This memo reports a search among 12 crystals of space group I-42m that contain tellurium for one with a bulk modulus of 43.4 GPa, to within 1.0 GPa. Candidates are calculated one after another with PBEsol using the unnamed plane-wave code. Earlier calculations give the formation energy for every candidate, as listed below.

| candidate | formation energy (eV/atom) |
|---|---|
| Al4GeSb2Te | -0.1329 |
| ZnCu2GeTe4 | -0.1367 |
| Au2HgSiTe4 | -0.0230 |
| K2AlInTe4 | -0.7181 |
| Li2HgPbTe4 | -0.3715 |
| Ag2HgSiTe4 | -0.0636 |
| CdAu2SiTe4 | -0.0705 |
| Ga2HgTe4 | -0.2559 |
| CdAu2SnTe4 | -0.1139 |
| InAgHg2Te4 | -0.1844 |
| Cu2HgSiTe4 | -0.0827 |
| Ga4GeSb2Te | -0.1358 |

As earlier results for crystals of space group I-42m that contain tellurium show, a higher formation energy usually means a higher bulk modulus. Candidates are chosen with this in mind.

1. First up is Ga4GeSb2Te, at 51.2 GPa.
2. Too high. Moving to a lower formation energy, the next candidate is Ga2HgTe4 (-0.2559 eV/atom), which gives 33.1 GPa.
3. The next choice follows a straight line through the last two results, which reaches the target at a formation energy near -0.1876 eV/atom. Nearest remaining is InAgHg2Te4 (-0.1844 eV/atom), with 43.3 GPa.

That matches the target of 43.4 GPa, and the search ends after three runs.